Finding the share of Se replaced by Te that gives Cd2SeS (P3m1) a chosen lattice parameter a

This record follows a search for the share of Se replaced by Te that brings the lattice parameter a of Cd2SeS (P3m1) to 4.3935 Å, within 0.0070 Å. All runs used PBE in VASP 6.6.1. Keep in mind that runs exist for 0, 25, 50, 75 and 100 % only.

Starting at 0 %, we obtain 4.2907 Å. With the first run at the edge of the range and its value too low, there is just one direction left. We continue with 25 % and obtain 4.3263 Å. A linear estimate from the last two runs puts the target near 72 %. We use the closest available setting, 75 %, and get 4.3982 Å. With this result the target of 4.3935 Å is met, and the search ends.